This search goes through 9 crystals of space group P-4m2 to find one with a minimum optical phonon frequency of 133.0 cm⁻¹, within 4.0 cm⁻¹. The minimum optical phonon frequency is calculated with PET-OMAD-S in UPET, one candidate at a time.

Since the bulk modulus of each candidate was calculated earlier, we can list it right away:

```
candidate,bulk modulus (GPa)
CsKMgS2,30.65
Ge3Sn,54.94
MgHgSe2,47.53
CsKMgSe2,26.52
CsKMgTe2,20.72
Zr2ZnCuSi4,123.79
Ga2PN,114.29
Ga3InSb4,45.98
Si5Ge3,79.69
```

Since earlier results for crystals of space group P-4m2 show that a higher bulk modulus mostly comes with a higher minimum optical phonon frequency, the bulk modulus gives us a hint about where to look.

1. We begin with CsKMgS2. Its calculated minimum optical phonon frequency is 43.9 cm⁻¹.
2. Because the result is too low, we choose Zr2ZnCuSi4, whose bulk modulus of 123.79 GPa is higher. Its result is 130.6 cm⁻¹.

This crystal matches the target, which ends the search after two runs.